Tuning the mean nearest-neighbour distance of Fe2NiNO (I4mm) by biaxial strain in the (100) plane

At which biaxial strain in the (100) plane does the mean nearest-neighbour distance of Fe2NiNO (I4mm) reach 1.939 Å, within 0.001 Å? We answered this with calculations using PBE in VASP 6.6.1. The available runs are restricted to -2.4, -1.6, -0.8 and 0 %, and intermediate settings were not computed.

The first run, at −0.8 %, gives 1.930 Å.
Given that stretching a crystal usually moves its atoms apart, a value that is too low points toward 0 %, and the run there gave 1.939 Å.
That is close enough to the target, 1.939 Å, and the search stops here after two runs.